### A crystal with the wanted electron affinity, picked from single layers that contain oxygen

Task: among 9 single layers that contain oxygen, find one with an electron affinity of 1.76 eV to within 0.10 eV. Candidates are calculated one after another with HSEsol in VASP. Structures come from an earlier relaxation with PBE. Below is the band gap per candidate, as found in earlier calculations.

| candidate | band gap (eV) |
|---|---|
| SrBi2O4 | 3.877 |
| LaBiS2O | 1.316 |
| V2WMoO10 | 2.554 |
| LaBiSeSO | 1.258 |
| Pb4SO3 | 2.386 |
| PbO | 3.384 |
| Pb4S3O | 1.521 |
| Pb2SO | 2.079 |
| V2Sn3O8 | 3.153 |

The choice is guided by earlier results for single layers that contain oxygen, where a larger band gap mostly came with a smaller electron affinity. The first run is LaBiSeSO, giving 4.36 eV. Since the value exceeds the target, the next candidate is V2Sn3O8, whose band gap is larger at 3.153 eV. Its result is 3.19 eV. The last result is above the target, so the search moves to a larger band gap. SrBi2O4, with 3.877 eV, gives 1.79 eV. That settles it: this is the crystal we were looking for.